Here it is shown how one of 9 crystals of three elements can be found with an effective electron mass within 0.01 mₑ of 1.10 mₑ. Each calculation is made with PBE in VASP and covers a single candidate.

From earlier calculations, the band gap is already available for every candidate. These values are shown below.

<table>
<tr><th>candidate</th><th>structure</th><th>band gap (eV)</th></tr>
<tr><td>Si3SnO8</td><td>Imm2</td><td>3.029</td></tr>
<tr><td>SiGeO4</td><td>P321</td><td>3.655</td></tr>
<tr><td>Hf5SnN8</td><td>F-43m</td><td>0.909</td></tr>
<tr><td>Cu4SO</td><td>P-43m</td><td>1.139</td></tr>
<tr><td>Mg4PCl5</td><td>P-62m</td><td>2.648</td></tr>
<tr><td>HgSO4</td><td>Pmn2_1</td><td>1.329</td></tr>
<tr><td>Ca3PbF8</td><td>Pm-3m</td><td>5.080</td></tr>
<tr><td>NaAg4Br5</td><td>C2/m</td><td>1.085</td></tr>
<tr><td>Zr3HfSe8</td><td>I-42m</td><td>0.565</td></tr>
</table>

In earlier results for crystals of three elements, crystals with a larger band gap mostly showed a larger effective electron mass. Candidates are therefore picked with this trend in mind.

A value of 0.36 mₑ is obtained for HgSO4, the first candidate. The result lies below the target. For this reason SiGeO4 is taken next, as its band gap is larger (3.655 eV). A value of 0.58 mₑ is obtained. The value is too low. The next candidate is therefore Ca3PbF8, whose band gap of 5.080 eV is larger, and 1.11 mₑ is found for it. The target, 1.10 mₑ, is met within the tolerance, so the search ends with this crystal after three runs.